### Selection among crystals of three elements by maximum zone-centre phonon frequency without LO shift

Problem: from 13 crystals of three elements, find a crystal with a maximum zone-centre phonon frequency without LO shift of 351.8 cm⁻¹ (tolerance 20.0 cm⁻¹). The maximum zone-centre phonon frequency without LO shift is computed with MACE-MPA-0 in MACE 0.3.16 for one candidate at a time.

Earlier calculations have already determined the volume per atom of each candidate. These values are listed here.

```
candidate,structure,volume per atom (Å³)
Na5Sr2As3,I4/mmm,28.06
TaVO4,P2_1,10.70
Co3Ni4Si4,P3m1,11.43
CsSnP,P4/nmm,44.24
TaW5N6,C2/m,10.13
Nb6As5P,P-62m,17.16
Ta5CoMo4,P4/mmm,16.40
TaCo2Rh,P4/mmm,13.14
Na6CO,P-6m2,18.86
Mo2Si3C5,P3m1,11.42
ZrNb2Re,P2/m,18.09
TaCrN2,R-3m,9.55
Co3Ni2Si10,C2/m,13.10
```

For crystals of three elements, earlier results suggest that a larger volume per atom usually comes with a lower maximum zone-centre phonon frequency without LO shift, so the choice follows that trend.

We start with TaVO4, which gives 751.8 cm⁻¹.

This is too high, so a crystal with a larger volume per atom is taken next: Na5Sr2As3, with 28.06 Å³. It gives 183.6 cm⁻¹.

From a linear estimate, the target corresponds to a volume per atom of roughly 22.92 Å³. We therefore calculate Na6CO, whose volume per atom of 18.86 Å³ is nearest to this, and obtain 299.1 cm⁻¹.

Joining the last two results by a straight line gives a volume per atom of about 14.66 Å³ for the target. Among those left, TaCo2Rh is closest, at 13.14 Å³, and it gives 231.4 cm⁻¹.

The result for TaCo2Rh moved away from the target, contrary to the rule of thumb. The volume per atom is therefore not all that determines the result. The search continues. Since the value falls short of the target, we turn to a crystal with a smaller volume per atom, Mo2Si3C5 (11.42 Å³). Its result is 720.8 cm⁻¹.

A candidate with a larger volume per atom should bring the value down. The next one is Co3Ni2Si10, whose volume per atom is 13.10 Å³, and it gives 359.6 cm⁻¹.

Since this value is within the tolerance of the target, the crystal is the one sought, found after six runs.